This section looks for the share of Te replaced by Se that gives SrTe (rock salt) a volume per atom of 33.236 Å³, within 0.300 Å³. All runs use PET-OMAD-S in UPET. Calculations are available only at 0, 25, 50, 75 and 100 %.

The starting point is 75 %. There the value is 31.428 Å³. The value so far is below the target. The direction of change is not yet known. A second run at 25 % gives 34.489 Å³. A linear estimate from the last two runs puts the target near 45 %. The closest setting that can be used is 50 %. The run there gives 33.081 Å³. The target of 33.236 Å³ is reached within the tolerance. The search ends after three runs.